The question is which of 8 films with (100) faces has an ionisation energy of 5.98 eV, within 0.20 eV. The ionisation energy is calculated with HSE03 in the unnamed plane-wave code, for one candidate at a time. Before these calculations, the structures were relaxed with PBEsol.

Below, the band gap of each candidate is given. All values stem from earlier calculations.

| candidate | crystal structure | film | band gap (eV) |
|---|---|---|---|
| Li2VAlO4(100) | – | 10 Å, V at the surface | 2.7 |
| KLaTi2O6(100) | I-42m | 5.5 Å | 4.5 |
| TiO2(100) | P4_2/mnm | 9.2 Å | 3.8 |
| HfO2(100) | P4_2/nmc | 3.6 Å | 5.2 |
| Li10V3Al5Co2O20(100) | – | 10 Å, Co at the surface | 0.4 |
| YNbO4(100) | P2_1 | 15.3 Å | 3.8 |
| MnCoF4(100) | – | 10 Å, F at the surface | 2.2 |
| ZrTiO4(100) | Pmn2_1 | 7.8 Å | 5.3 |

The choice is guided by earlier results. For films with (100) faces, those with a larger band gap mostly show a higher ionisation energy. The first candidate is TiO2(100). Its ionisation energy comes out as 8.70 eV. The result is too high. The next candidate is Li10V3Al5Co2O20(100), with a smaller band gap of 0.4 eV. It gives 4.25 eV. By a linear estimate, the target needs a band gap of about 1.7 eV. Among the remaining crystals, MnCoF4(100) is closest (2.2 eV). It gives 6.02 eV. The value is close enough to 5.98 eV. This crystal is therefore the answer.